The aim is to find the share of Te replaced by S at which the extinction coefficient at 589 nm of SiSbTe3 (R-3) reaches 1.9, to within 0.1. This is determined from calculations with r2SCAN+D3(BJ) in VASP. Calculations are available only at 0, 33.3, 83.3 and 100 %.

The search begins at 83.3 %, which gives 0.7. This is too low, and a single run does not show which way to move, so a second run is made at 0 %. It gives 1.9. As this is within the tolerance around the target, the search ends.